Selecting from crystals of space group Fd-3m by band gap

The question here is which of the 9 crystals of space group Fd-3m comes to a band gap of 4.42 eV, to within 0.10 eV. Calculations are done one candidate at a time, with HSE06@PBE in GPAW. The calculations use structures previously relaxed with a different method, LDA. Known values of mean atomic mass for all candidates:

```
candidate  mean atomic mass (u)
MgZnO2                       30
Hf3N4                        84
NaAu3S2                     113
Ge3N4                        39
K3NaS2                       34
Si3N4                        20
NaLi3S2                      18
NaAg3S2                      68
Zr3N4                        47
```

Earlier work on crystals of space group Fd-3m suggests that their mean atomic masses and band gaps mostly move in opposite directions, a higher mean atomic mass going with a smaller band gap. That guided the selection here.

First candidate: Zr3N4, 1.71 eV.

To bring the value up, a candidate with a lower mean atomic mass is needed. NaLi3S2, whose mean atomic mass is 18 u, gives 4.40 eV.

That matches 4.42 eV closely enough, so the search stops after two runs.